Using the unnamed code with PBEsol, we search for the pressure at which the lattice parameter c of Ta2NbAl12W (Pmmm) comes to 8.26 Å within 0.02 Å. Runs are only possible at the following settings: 0, 5, 10 and 20 GPa.

The search begins at 0 GPa, with a result of 8.45 Å.

So far the value is too high. Since pressure usually shortens the lattice parameters, the next run moves to the side that this points to, with 5 GPa, and gives 8.35 Å.

A linear estimate through the two most recent results points to about 9.5 GPa. At 10 GPa, the nearest setting available, we get 8.27 Å.

This is close enough to the target of 8.26 Å, within the tolerance, and the search ends after three runs.